Finding the number of layers that gives SnS2 (CdI2 type) the required minimum direct gap

This search finds the number of layers that brings the minimum direct gap of SnS2 (CdI2 type) to 1.75 eV, with a tolerance of 0.01 eV. All runs were done with PBE+D3 in CP2K 2026.2. Before these calculations, all structures had been relaxed with PBE+D3(BJ). Only the settings 1, 2, 3 and 5 layers can be used here, so any value in between has to be judged from these runs.

At 3 layers, the result is 1.73 eV. Since the value is too low and one run says nothing about direction, we add a run at 5 layers, which yields 1.68 eV. The last step went the wrong way, so the next run is at 2 layers, on the other side. It gives 1.75 eV. That result is close enough to the target, and the search ends.